# Selection of a crystal by substitution energy from point defects in crystals that contain palladium

The aim is to find which of 16 point defects in crystals that contain palladium has a substitution energy of -0.261 eV, within 0.060 eV. The substitution energy is calculated with PET-MAD-S 1.6 in UPET 0.3.1, one candidate at a time.

The change in volume per atom of each candidate is known from earlier calculations:

| candidate | crystal structure | defect | change in volume (%) |
|---|---|---|---|
| CuPdSi2Ge2 | R3m | Sb-doped, cell of 24 atoms | 3.40 |
| CuAg4PdSn2 | Pm | Zn-doped, cell of 32 atoms | 0.54 |
| Pd | fcc | Re-doped, cell of 27 atoms | -0.22 |
| CuPd | CsCl type | Au-doped, cell of 32 atoms | 0.56 |
| In7Pd3 | Im-3m | Cd-doped, cell of 40 atoms | -0.15 |
| AuPdSn8 | C222 | Sb-doped, cell of 30 atoms | 0.15 |
| PdTeSe | P3m1 | S-doped, cell of 27 atoms | -0.67 |
| InPd5As | P4/mmm | Sb-doped, cell of 28 atoms | 1.99 |
| PdPt | R-3m | Li-doped, cell of 32 atoms | -0.59 |
| Sr2InPd2 | C2/c | Sn-doped, cell of 30 atoms | -0.16 |
| BaPd2 | cubic Laves | Ag-doped, cell of 24 atoms | 1.00 |
| PdPtSiGe | P2_1/m | Bi-doped, cell of 32 atoms | 2.66 |
| Cu3Pd | Cu3Au type | Zn-doped, cell of 32 atoms | -0.14 |
| LaYZn5Pd5 | P3m1 | Ga-doped, cell of 36 atoms | 0.29 |
| CdPd5As | P4/mmm | Si-doped, cell of 28 atoms | -0.78 |
| PdRuSi4 | R-3m | As-doped, cell of 24 atoms | 1.10 |

Earlier results for point defects in crystals that contain palladium show that those with a larger change in volume per atom mostly have a higher substitution energy, which guides the choice.

The search begins with Li-doped PdPt, at -1.851 eV. The result is too low. Next is Bi-doped PdPtSiGe, whose change in volume per atom is larger (2.66 %), giving 1.093 eV. The last two results, joined by a straight line, point to a change in volume per atom of about 1.17 %. The nearest candidate left is As-doped PdRuSi4 (1.10 %), which gives 0.498 eV. The value is above the target. A candidate with a smaller change in volume per atom, Re-doped Pd at -0.22 %, gives -0.227 eV. With the target of -0.261 eV met within tolerance, this crystal ends the search. In total, four runs were made.